### Setting the biaxial strain in the (001) plane for a target mean nearest-neighbour distance in NbMoC2 (Pmm2)

For NbMoC2 (Pmm2), the goal is a mean nearest-neighbour distance of 2.2121 Å, with a tolerance of 0.0005 Å. The setting to vary is the biaxial strain in the (001) plane, and each run is a CHGNet 0.3.0 calculation in the chgnet package. The available runs cover -0.5, 0, +0.5 and +1 % and nothing in between.

At 0 %, the first calculation yields 2.2171 Å. So far the result is too high, and stretching a crystal usually moves its atoms apart. That points the search toward −0.5 %, where the value becomes 2.2120 Å.

The value meets the target of 2.2121 Å within the tolerance. The search is complete after two runs. Exactly 2.2121 Å would lie at about −0.490 %, judging by interpolation between the runs.